Finding a target density of states near the Fermi level among crystals that contain tantalum

Using PBE in CP2K, we calculate the density of states near the Fermi level of 14 crystals that contain tantalum one by one until one reaches 0.261 states/eV per atom, within 0.030 states/eV per atom. Values of the mean nearest-neighbour distance for all candidates, known from earlier calculations, are given here.

| candidate | mean nearest-neighbour distance (Å) |
|---|---|
| Ta2Cr2CN3 (C2/m) | 2.076 |
| TaWMoN3 (R3) | 2.192 |
| MgTaZnRe (F-43m) | 2.767 |
| TaNbS5 (I4mm) | 2.326 |
| Ta4Al3Ru (Im-3m) | 2.774 |
| ZrTaSiGe (Pmn2_1) | 2.655 |
| TaNbS8 (P422) | 2.284 |
| TaAl (P-3m1) | 2.826 |
| TaCoRu2 (P4/mmm) | 2.700 |
| TaW (Imma) | 2.765 |
| ScTaMo2 (P2/m) | 2.769 |
| TaNbP2 (Pmmn) | 2.520 |
| Ta2WCN2 (P3m1) | 2.201 |
| TaBC2 (P3m1) | 1.855 |

For crystals that contain tantalum, previous results suggest a simple guide: where the mean nearest-neighbour distance is larger, the density of states near the Fermi level is mostly higher as well. The candidates are picked with this in mind.

The first calculation, for TaW, gives a density of states near the Fermi level of 0.693 states/eV per atom.

The value is too high. A smaller mean nearest-neighbour distance should help, so TaNbS8 (2.284 Å) is next. Its result is 0.247 states/eV per atom.

At 0.247 states/eV per atom, the value for TaNbS8 is close enough to 0.261 states/eV per atom, so the search is complete after two runs.